### The minimum direct gap of crystals that contain aluminium and the search for a wanted value

The task is to find one of 13 crystals that contain aluminium whose minimum direct gap is 1.10 eV, within 0.10 eV. The minimum direct gap is obtained from calculations with RPBE in SIESTA 5.4.2, made for a single candidate at a time.

For each of the candidates, the volume per atom has been determined in previous calculations. The values are as follows.

| candidate | structure | volume per atom (Å³) |
|---|---|---|
| La2AlBiO6 | P-6m2 | 16.7 |
| ScAlN2 | Pna2_1 | 12.6 |
| ScAlN2 | R3m | 12.8 |
| AlGaO3 | C2/m | 10.7 |
| LaAlO3 | cubic perovskite | 11.3 |
| Al2AsP | R3m | 22.8 |
| Al2GaSb3 | P3m1 | 31.2 |
| Al3Sb2As | Imm2 | 28.7 |
| Al3SbAs2 | P3m1 | 26.5 |
| Al8As5P3 | R3m | 23.2 |
| AlN | zinc blende | 10.8 |
| AlGa5N6 | Cm | 11.9 |
| AlSb | wurtzite | 30.9 |

Earlier results for crystals that contain aluminium show that those with a larger volume per atom mostly have a smaller minimum direct gap. This guides the choice among the candidates.

1. The first candidate is LaAlO3, whose minimum direct gap comes out as 3.69 eV.
2. As the last result is too high, we move to Al3Sb2As, whose volume per atom is larger at 28.7 Å³, and obtain 1.06 eV.

This is the crystal that was sought, and the search ends here.